Log: ionisation energy of CrSiTe3 (single layer) as a function of biaxial strain in its plane

Target for CrSiTe3 (single layer): an ionisation energy of 5.317 eV, within 0.020 eV. I change the biaxial strain in its plane and calculate each setting with PBE in VASP. The settings open to me are 0, +1, +2 and +3 %, and nothing else.

At 0 % the result is 4.986 eV.

My starting point was already at the end of the range, and the result there was too low. That leaves only one direction to go, so the next run was +2 %, which gave 5.215 eV.

Drawing a straight line through the last two points puts the target near +2.9 %. At +3 %, the nearest available, the result is 5.317 eV.

That matches 5.317 eV within tolerance. Done.

Here are all the runs described above, in the order I made them.

```
strain (%),ionisation energy (eV)
0,4.986
2,5.215
3,5.317
```